The aim here is to find at which pressure the minimum direct gap of CdSe (wurtzite) comes to 0.643 eV, within 0.009 eV. I answer this with LDA calculations in VASP 6.6.1. Calculations can be carried out only at the following settings: 0, 2, 4 and 6 GPa.

The initial calculation at 0 GPa resulted in 0.474 eV. My first run, at an end of the range of settings, fell short of the target. With every remaining setting on one side of it, I continued with 2 GPa and obtained 0.541 eV. The result approached the target but did not reach it. Going on to 6 GPa gave 0.648 eV. The result agrees with the target within the tolerance, and the search was complete after three runs. Between the computed settings, 0.643 eV would be reached exactly at approximately 5.81 GPa.